At what pressure does the lattice parameter a of ZrWMo2N4 (P2/m) come to 4.9741 Å, within 0.0010 Å? Calculations with r2SCAN in VASP answer this. The available settings are limited to 0, 1.5, 3 and 4.5 GPa.

At 0 GPa, the first calculation yields 4.9989 Å. Our current value is too high, and pressure usually shortens the lattice parameters. The search therefore moves to 1.5 GPa, which gives 4.9906 Å. A linear estimate from the last two runs points to about 4.5 GPa. The nearest setting we can use is 4.5 GPa, and it gives 4.9747 Å. This run hits the target. At 4.5 GPa the value is 4.9747 Å, and we needed three runs to get there.